For GaAlAs2 (P-4m2), we look for the biaxial strain in the (110) plane giving a minimum direct gap of 0.558 eV, accepting results within 0.020 eV. The calculations use PBE+D3 in CP2K 2026.2. The permitted settings are fixed at -3, -1.5, 0, +1.5 and +3 %, and no other values can be requested.

At 0 %, the initial run yields 0.938 eV. The result exceeds the target. To establish the direction, a further run is made at +3 %, returning 0.548 eV.

This meets the target of 0.558 eV within the tolerance, which concludes the search. Interpolated between runs, the exact value of 0.558 eV corresponds to about +2.92 %.